Which biaxial strain in the (001) plane brings the density of Ba2CaWO6 (Fm-3m) to 6.53 g/cm³, within 0.02 g/cm³? Calculations with PBEsol, carried out in VASP, settle this. Only the settings -1.6, -0.8, 0, +0.8 and +1.6 % can be computed.

The first run, at 0 %, gives 6.69 g/cm³. At this stage the value is too high. Because stretching a crystal usually lowers its density, the search moves to +0.8 %. The result is 6.61 g/cm³.

The last two runs define a straight line. It meets the target at roughly +1.60 %, so the next run is at +1.6 %. The value is 6.53 g/cm³. This value is close enough to the target of 6.53 g/cm³. No further run is needed.

The complete sequence of runs is given in the table that follows. Each row corresponds to one run, in chronological order.

```
strain (%)	density (g/cm³)
0	6.69
0.8	6.61
1.6	6.53
```